## Selecting from crystals that contain nitrogen by their entropies at 298 K

Among 12 crystals that contain nitrogen, we look for one whose entropy at 298 K comes to 18.57 J/(K·mol of atoms), allowing 0.70 J/(K·mol of atoms). The entropy at 298 K is obtained with PET-OMAD-S in UPET, candidate by candidate.

As a guide, the known mean atomic mass of each candidate is collected in the table that follows.

```
candidate  structure  mean atomic mass (u)
GaInN2          P3m1                    53
B4AsN3         P-43m                    20
Ga3AsN2        I-4m2                    52
Ga4P3N         P-43m                    48
ZnGeN2           R3m                    42
NaLiN2O6         R-3                    15
GaInN2           R3m                    53
Sr2NCl          R-3m                    56
ScZr3N4        Pm-3m                    47
B3PN2          I-4m2                    15
AlN        rock salt                    20
Al6P5N          P31m                    28
```

Among crystals that contain nitrogen, a higher mean atomic mass has mostly gone together with a higher entropy at 298 K in earlier results, and the search makes use of this.

The search starts with Ga3AsN2. Its entropy at 298 K is 23.39 J/(K·mol of atoms).

This is too high, so a crystal with a lower mean atomic mass comes next: ZnGeN2, with 42 u. It gives 18.33 J/(K·mol of atoms).

This crystal is the one sought, and the search ends after two runs.